**Finding the right minimum direct gap among crystals that contain aluminium**

We want a crystal with a minimum direct gap of 1.208 eV, within 0.200 eV, from a list of 13 crystals that contain aluminium. Method: r2SCAN, program: unnamed code, one candidate per run. The table below gives the formation energy of each candidate, taken from earlier calculations.

```json
[
  {"candidate": "AlGaTe5 (I-4)", "formation energy (eV/atom)": -0.349},
  {"candidate": "Y2ScAlN4 (R3m)", "formation energy (eV/atom)": -1.718},
  {"candidate": "AlGaS3 (R-3)", "formation energy (eV/atom)": -0.943},
  {"candidate": "Al4GaIn7N12 (P3m1)", "formation energy (eV/atom)": -0.537},
  {"candidate": "Al3BAsP3 (Pmm2)", "formation energy (eV/atom)": -0.437},
  {"candidate": "Al2GaIn2Sb5 (R3m)", "formation energy (eV/atom)": -0.229},
  {"candidate": "Sr4AlGa3Si4H4 (P3m1)", "formation energy (eV/atom)": -0.516},
  {"candidate": "AlIn3As2P2 (R3m)", "formation energy (eV/atom)": -0.441},
  {"candidate": "AlN (wurtzite)", "formation energy (eV/atom)": -1.634},
  {"candidate": "AlInAsP (Pmm2)", "formation energy (eV/atom)": -0.519},
  {"candidate": "YSc2AlO6 (P-6m2)", "formation energy (eV/atom)": -3.492},
  {"candidate": "YSc2AlN4 (I4/mmm)", "formation energy (eV/atom)": -1.761},
  {"candidate": "LaYAl2O6 (R32)", "formation energy (eV/atom)": -3.601}
]
```

For crystals that contain aluminium, past results show formation energy and minimum direct gap mostly moving in opposite directions: a higher formation energy, a smaller minimum direct gap. That steers the search.

We started with Y2ScAlN4. Its minimum direct gap comes out at 1.584 eV. The last result is above the target, so the search moves to a higher formation energy. AlN, with -1.634 eV/atom, gives 4.880 eV. The result for AlN goes against the guide, so there is more at play than formation energy. We keep going. Since the value exceeds the target, the next candidate is Al2GaIn2Sb5, whose formation energy is higher at -0.229 eV/atom. Its result is 0.242 eV. A straight line through the last two results puts the target at a formation energy of about -0.522 eV/atom. Of those left, AlInAsP (-0.519 eV/atom) is closest, and it gives 1.569 eV. Linear estimate: a formation energy of about -0.440 eV/atom. The nearest remaining candidate is AlIn3As2P2 at -0.441 eV/atom, which gives 0.919 eV. Too low, so we chose Sr4AlGa3Si4H4, with a lower formation energy of -0.516 eV/atom. It gives 1.256 eV. That matches 1.208 eV within the tolerance, so this is our crystal.